## Picking from crystals of space group C2 the crystal closest to a target effective electron mass

Which of these 8 crystals of space group C2 has an effective electron mass of 0.282 mₑ, within 0.030 mₑ? We find out by calculating one candidate after another with PBEsol in VASP 6.6.1. Known band gaps of the candidates, from earlier calculations:

```
candidate	band gap (eV)
Ge3SnF8	3.6
ScGaSi2O7	4.1
TiHg4GeSe8	0.7
B5Sb2AsN2	0.8
Ge3SnSe8	1.2
Y3Ta2Al3O14	3.5
Lu4S5O	2.2
Al2Ga2InSb5	0.5
```

In earlier results for crystals of space group C2, band gap and effective electron mass mostly rise together: a larger band gap, a larger effective electron mass. That tells us where to look. The first run, for Y3Ta2Al3O14, gives 1.833 mₑ. The result is above the target, so we move to a smaller band gap. Al2Ga2InSb5 has 0.5 eV and gives 0.033 mₑ. On a straight line through the last two points, the target needs a band gap of roughly 0.9 eV. Nearest among those left: B5Sb2AsN2, at 0.8 eV. It gives 0.271 mₑ. So this is the crystal we were looking for.